We sought the biaxial strain in the (010) plane at which the effective hole mass of Al3In3As2P4 (Cm) reaches 0.31 mₑ to within 0.01 mₑ, using PBEsol calculations in VASP 6.6.1. Runs are available at -0.8, 0, +0.8 and +1.6 % and at no other settings.

We began at 0 %, which yielded 0.25 mₑ. The value is too low, and one point alone does not indicate the direction of the trend. A second run at -0.8 % gave 0.31 mₑ. With this value inside the tolerance, the search was concluded.